I am looking for the share of Al replaced by Sb at which the lattice parameter c of Al2Cu (I4/mcm) comes to 4.981 Å (within 0.040 Å), using r2SCAN in the unnamed code. I can only run calculations at the following settings: 0, 3.12, 6.25 and 25 %.

At 0 % I get 4.813 Å. First run: extreme setting, value too low. Remaining settings lie on one side. Run at 6.25 % gives 4.893 Å. I kept going in the same direction, to 25 %, since the last step was not large enough. This gave 5.076 Å. Neither 6.25 % nor 25 % gives a result within the tolerance, although they are neighbouring settings and the target of 4.981 Å lies between their results. The nearest I can get is 6.25 %, with 4.893 Å. By a straight line between the two results, the target would be reached at about 15.3 %.